Finding a target volume per atom among crystals that contain ruthenium

Goal: which of 11 crystals that contain ruthenium has a volume per atom of 13.6 Å³, within 0.1 Å³? Volume per atom calculated one candidate at a time, with revTPSS in VASP. Candidates and their mean atomic mass, known in advance:

| candidate | mean atomic mass (u) |
|---|---|
| Ru4Si3Ge (R3) | 70 |
| Ti3Al3Ru2 (Pmm2) | 53 |
| LiGa2Ru (Heusler) | 62 |
| RuSi (CsCl type) | 65 |
| RuB4 (Pnnm) | 29 |
| IrRu (P4/nmm) | 147 |
| NbRu (CsCl type) | 97 |
| ScRu (CsCl type) | 73 |
| Al4NiPtRu2 (R-3m) | 70 |
| HfRu (CsCl type) | 140 |
| AlGaRu2 (P4/mmm) | 75 |

We pick using a trend seen before in crystals that contain ruthenium. Those with a higher mean atomic mass mostly have a larger volume per atom. The trend is not assumed beyond crystals that contain ruthenium. First calculation, RuSi: 12.4 Å³. Too low a result points to a higher mean atomic mass, and AlGaRu2, at 75 u, is calculated next, yielding 13.3 Å³. Under target, so higher mean atomic mass next. Candidate NbRu, mean atomic mass 97 u. Result: 15.6 Å³. Result: none. Wanted a crystal with a mean atomic mass between 75 u and 97 u. This follows from the results so far and the rule that guided the search. No remaining candidate has a value there. AlGaRu2 was nearest, at 13.3 Å³.